# Matching a wanted mean nearest-neighbour distance within crystals that contain germanium

We look for a crystal with a mean nearest-neighbour distance of 2.770 Å, give or take 0.040 Å, among 11 crystals that contain germanium. Each candidate is calculated in turn with PBEsol in VASP 6.6.1.

The mean atomic mass is known beforehand for all candidates and is given in the following table.

| candidate | structure | mean atomic mass (u) |
|---|---|---|
| ZrSi4Ge2SnO16 | Cm | 30.1 |
| Fe6Si2GeSn3 | P-6m2 | 68.3 |
| MgGeP2 | Pna2_1 | 39.7 |
| HfWSiGeO8 | Imm2 | 49.3 |
| SrZn2Ge2 | I4/mmm | 72.7 |
| FeCoGe2 | P2_1 | 65.0 |
| LaCd2Ge2 | P-3m1 | 101.8 |
| MgGeO3 | R-3 | 29.0 |
| CuAgHgGeSe4 | Ama2 | 95.1 |
| GeSnO2 | P2_1/m | 55.8 |
| HgGeTeSe | P4/mmm | 119.9 |

Earlier results suggest a useful rule for crystals that contain germanium: those with a higher mean atomic mass mostly have a larger mean nearest-neighbour distance. The search followed this rule. The first candidate is ZrSi4Ge2SnO16, and its mean nearest-neighbour distance comes out as 1.836 Å. Since the value is too low, the next choice is LaCd2Ge2, with a higher mean atomic mass of 101.8 u. Its result is 2.780 Å. This is the crystal we were looking for, so the search ends here.